# Tuning the lattice parameter c of KLiSn4Cl10 (I422) by pressure

For KLiSn4Cl10 (I422) we search for the pressure that gives a lattice parameter c of 12.43 Å within 0.06 Å. Each run is a PBEsol calculation in CP2K 2026.2. Runs are possible only at 0, 1.5, 3 and 4.5 GPa.

We start at 0 GPa and get 13.61 Å. The current result is too high. It helps to recall that pressure usually shortens the lattice parameters. Following that, we moved to 1.5 GPa, with a result of 13.11 Å. The linear estimate from the two latest results is about 3.5 GPa. At 3 GPa, the nearest available setting, the result is 12.74 Å. A straight line through the last two runs reaches the target at about 4.3 GPa. The nearest setting we can use is 4.5 GPa, and it gives 12.43 Å. This is close enough to the target of 12.43 Å, and the search stops after four runs.

For reference, here are all the runs from this entry, in the order they were done.

| pressure (GPa) | c (Å) |
|---|---|
| 0 | 13.61 |
| 1.5 | 13.11 |
| 3 | 12.74 |
| 4.5 | 12.43 |